Biaxial strain in the (001) plane required for a given minimum optical phonon frequency of Si3Ge4Sn (P-43m)

This section determines, by PBEsol calculations in GPAW, the biaxial strain in the (001) plane that brings the minimum optical phonon frequency of Si3Ge4Sn (P-43m) to 70.11 cm⁻¹ within 0.50 cm⁻¹. Calculations are available only at the following settings: -2, -1, 0, +1 and +2 %.

The first run, at −2 %, gives 59.84 cm⁻¹. An extreme setting was used first and gave a value below the target. The search is thus confined to the settings on the opposite side, of which −1 % is taken next. It yields 62.72 cm⁻¹. The linear estimate based on the last two runs is +1.6 %. At +2 %, the nearest setting available, the result is 69.91 cm⁻¹. The deviation from 70.11 cm⁻¹ is within the tolerance. The search is complete after three runs.